Among 8 crystals that contain yttrium, one with a band gap of 3.5 eV within 0.2 eV is searched for. Each candidate is calculated in turn with LAK using VASP. Relaxation of the crystal structures had been carried out with PBEsol in advance.

Each candidate is listed below together with its known mean atomic mass.

\begin{tabular}{lr}
\hline
candidate & mean atomic mass (u) \\
\hline
YMn2Si2 (I4/mmm) & 50.99 \\
Li4YNbO6 (C2) & 25.46 \\
Y2Sc2Al3N7 (Cm) & 31.91 \\
Y2HfGeO7 (Cm) & 49.18 \\
Y2TlAg (Heusler) & 122.52 \\
DyYN2 (P4/mmm) & 69.86 \\
LaYGa2O6 (I-42m) & 46.33 \\
YCuO2 (P6\_3/mmc) & 46.11 \\
\hline
\end{tabular}

In choosing among the candidates, use is made of the observation that, for crystals that contain yttrium, a higher mean atomic mass mostly goes with a smaller band gap. A band gap of 0.0 eV is obtained for YMn2Si2, the first candidate. This is too low, so a crystal with a lower mean atomic mass is taken next: Y2Sc2Al3N7, with 31.91 u. It gives 1.6 eV. Since the value is too low, Li4YNbO6 is calculated next for its lower mean atomic mass of 25.46 u. The result is 4.2 eV. The search was ended without a match. From the results obtained and the rule applied in the search, the wanted crystal is expected to have a mean atomic mass between 25.46 u and 31.91 u, but none of the untried candidates falls in this range. The closest value was found for Li4YNbO6, at 4.2 eV.